## Searching among crystals that contain potassium for a chosen Young's modulus

Here, 10 crystals that contain potassium are candidates for a Young's modulus of 27 GPa, with a tolerance of 4 GPa. Their Young's moduli are calculated singly with LDA, run in SIESTA 5.4.2, until one fits.

The following table gives the mean nearest-neighbour distance for every candidate, taken from earlier calculations.

| candidate | structure | mean nearest-neighbour distance (Å) |
|---|---|---|
| KNbO3 | R3m | 2.088 |
| KMgF3 | cubic perovskite | 2.119 |
| KCoF3 | cubic perovskite | 2.143 |
| KAlO2 | Fd-3m | 2.108 |
| KZnF3 | cubic perovskite | 2.156 |
| KBa2BrO6 | Fm-3m | 2.089 |
| KNaSe | P4/nmm | 3.021 |
| K2BaS2 | P-3m1 | 3.039 |
| KC | Immm | 2.093 |
| KLiSe | P4/nmm | 2.805 |

Previous results for crystals that contain potassium reveal that the mean nearest-neighbour distance and the Young's modulus tend to move in opposite directions, those with a larger mean nearest-neighbour distance mostly having a lower Young's modulus. This helps to narrow the search.

Calculated first, KAlO2 has a Young's modulus of 93 GPa. Since the value is too high, the next candidate should have a larger mean nearest-neighbour distance. KNaSe, with 3.021 Å, gives 29 GPa. That matches the target of 27 GPa, so this crystal is the one being looked for.